### HfSnSe4 (single layer): mean nearest-neighbour distance as a function of share of Se replaced by S

A search was made for the share of Se replaced by S that brought the mean nearest-neighbour distance of HfSnSe4 (single layer) to 2.561 Å, within 0.007 Å, using calculations with PET-OMat-S in UPET. Runs were possible only at the following settings: 0, 37.5, 50, 75 and 100 %.

The first run, at 37.5 %, gave 2.618 Å.

This was higher than the target. A single result did not show in which direction to move, so the calculation was repeated at 75 %, which gave 2.591 Å.

The last step had gone in the right direction but not far enough, so the next run was made further on, at 100 %. It gave 2.564 Å.

This value satisfied the tolerance set for the target, and the search finished after three runs in total.

The runs were made in the order shown in the table below.

| share replaced (%) | mean nearest-neighbour distance (Å) |
|---|---|
| 37.5 | 2.618 |
| 75 | 2.591 |
| 100 | 2.564 |